The biaxial strain in the (001) plane required for a given electronic permittivity of SrTiO3 (cubic perovskite)

The aim is to establish the biaxial strain in the (001) plane for which the electronic permittivity of SrTiO3 (cubic perovskite) lies within 0.008 of 6.414. To this end, runs at several settings were made with PBEsol in VASP. It should be understood that results can be obtained solely at 0, +1.5, +3 and +4.5 %.

At 0 %, the starting point, the result is 6.357. The first run used a setting at one end of the available range, and its result was too low. Only settings on one side therefore remain, and the next run uses +1.5 %, which gives 6.396.

Since the last result approached the target without reaching it, the setting is moved further on, to +4.5 %, yielding 6.482. With the target between the values found at +1.5 % and +4.5 %, the search continues at +3 %, which gives 6.438. The search ends without a setting that satisfies the tolerance. The closest result, 6.396, belongs to +1.5 %. The target of 6.414 lies between the results for +1.5 % and +3 %, and a straight line between them meets it at about +2.1 %.

The table below records each run in the sequence in which it was performed.

| strain (%) | electronic relative permittivity |
|---|---|
| 0 | 6.357 |
| 1.5 | 6.396 |
| 4.5 | 6.482 |
| 3 | 6.438 |